Target: a density of 10.080 g/cm³, within 0.010 g/cm³, for ZrHfN (Cmmm). Setting varied: strain along [010] under uniaxial stress. Method: vdW-DF-cx in SIESTA 5.4.2. No setting other than -2, -1, 0, +1 and +2 % can be run.

At +2 %, the first run yields 9.970 g/cm³. The value so far is too low. Since stretching a crystal usually lowers its density, the next run uses +1 %, which gives 10.028 g/cm³. A straight line through the last two runs reaches the target at about +0.1 %. The nearest available setting, 0 %, gives 10.083 g/cm³. That result meets the target of 10.080 g/cm³ within the tolerance. The search stops after three runs.